The task: among 10 crystals of three elements, find one with a Young's modulus of 56.1 GPa, give or take 10.0 GPa. Each candidate is calculated separately with PET-OMAD-S, using UPET. For each candidate, the volume per atom is known from earlier calculations and is shown in the table.

| candidate | volume per atom (Å³) |
|---|---|
| WTeO6 (P4/mmm) | 14.34 |
| VWN2 (P-6m2) | 9.28 |
| CdPb2Se3 (P-3m1) | 26.24 |
| Na4MgCd (I422) | 30.69 |
| La4PN3 (Pm-3m) | 20.77 |
| LaAuSb2 (P4/nmm) | 25.27 |
| TaCu3Te4 (P-43m) | 25.24 |
| Cd2PI (P3m1) | 30.94 |
| RuAsS (P2_1/c) | 15.94 |
| HfGaPd2 (Heusler) | 15.93 |

Among crystals of three elements, a larger volume per atom has mostly gone with a lower Young's modulus in earlier results, which tells us where to look.

1. The first candidate is LaAuSb2. Its Young's modulus comes out as 78.5 GPa.
2. That's above the target. Next is CdPb2Se3, whose volume per atom is larger at 26.24 Å³, and it gives 55.2 GPa.

So CdPb2Se3 is our answer, with 55.2 GPa. We reached it in two runs.